Adjusting the biaxial strain in the (001) plane to reach a target minimum direct gap in ZnAlGaO4 (Imma)

For ZnAlGaO4 (Imma), the aim was to find the biaxial strain in the (001) plane at which the minimum direct gap reaches 3.17 eV, to within 0.01 eV. The calculations were made with PBEsol in VASP 6.6.1. Runs are possible only at the following settings: -0.5, 0, +0.5 and +1 %.

A first run at 0 % gave a value of 3.20 eV. This value is too high. As one run does not show which way to go, I tried +0.5 % next, which gave 3.17 eV. As this is within the tolerance, no further runs were needed. The search took two runs in total.